Take Ti2Cd (I4/mmm). We change its biaxial strain in the (001) plane until the density of states near the Fermi level is 0.642 states/eV per atom, within 0.006 states/eV per atom. The calculations are PBEsol, done in VASP 6.6.1. Nothing between the listed points is computed. The available settings are -0.8, 0, +0.8 and +1.6 %.

The first run is at +0.8 %. It gives 0.658 states/eV per atom. That is too high. One run does not tell us which way to go, so we try 0 %. It gives 0.629 states/eV per atom. The target 0.642 states/eV per atom is between two neighbouring settings, 0 % and +0.8 %. Each result is outside the tolerance. The closer of the two is 0 %, which gives 0.629 states/eV per atom. If we connect the two results with a straight line, it reaches the target at about +0.36 %.